The mean nearest-neighbour distance of Bi (R-3m) depends on the biaxial strain in the (11-20) plane. The setting at which it reaches 3.0584 Å, within 0.0006 Å, is located here by calculations with HSE06 in the unnamed code. Only the settings -1.6, -0.8, 0, +0.8 and +1.6 % are accessible to calculation.

The search begins at 0 %, where the value obtained is 3.0570 Å.

At this stage the result is too low. It is known that stretching a crystal usually moves its atoms apart, and the search therefore moves to +0.8 %, where the value is 3.0586 Å. This value lies within the tolerance, so no further runs are needed.